## Locating a crystal of required density among crystals that contain carbon

Problem: from 11 crystals that contain carbon, find a crystal with a density of 4.283 g/cm³ (tolerance 0.400 g/cm³). The density is computed with r2SCAN in VASP for one candidate at a time. The mean atomic mass of each candidate is already known and listed below.

```
candidate,structure,mean atomic mass (u)
TaNb2CN2,Imm2,67.80
Ti7C3N4,I4mm,30.51
Si7GeC6,Cm,24.38
Ta4NbMoC6,Cm,82.06
Hf6TaC7,R-3m,95.43
Hf2SiC,Pmmn,99.27
Si3Ge4C,Cm,48.35
HfNb3Al2C2,P3m1,66.90
MoSi3C4,P3m1,28.53
Ge4SnPb4C,R3m,125.00
TiSi4C5,R3m,22.03
```

The choice is guided by a trend seen in earlier results for crystals that contain carbon: where the mean atomic mass is higher, the density is mostly higher. The calculation for Ta4NbMoC6, the first candidate, gives a density of 12.316 g/cm³. The result is above the target. The next candidate should have a lower mean atomic mass, and Si7GeC6 (mean atomic mass 24.38 u) gives 3.347 g/cm³. The last two points, taken on a straight line, give about 30.40 u as the mean atomic mass for the target. The nearest remaining crystal is Ti7C3N4, at 30.51 u, and it yields 5.176 g/cm³. This is too high, so a crystal with a lower mean atomic mass is taken next: MoSi3C4, with 28.53 u. It gives 4.331 g/cm³. Its result lies within the tolerance, so this is the crystal that was looked for.